The task is to find the pressure at which the phonon-limited resistivity at 300 K of Ti2InC (P6_3/mmc) reaches 11.2 μΩ cm, within 0.1 μΩ cm. We answer it with PBEsol calculations in the unnamed plane-wave code. Calculations are available only at 0, 2.5, 5, 7.5 and 10 GPa, so the answer has to be chosen from among these settings.

Starting at 5 GPa, the result is 10.6 μΩ cm. The result falls short of the target, and one run cannot tell us which way to go. A second run at 7.5 GPa gives 10.2 μΩ cm. This moved away from the target, so we turn round and try 2.5 GPa, on the other side, obtaining 11.2 μΩ cm. With this result inside the tolerance, the search is finished.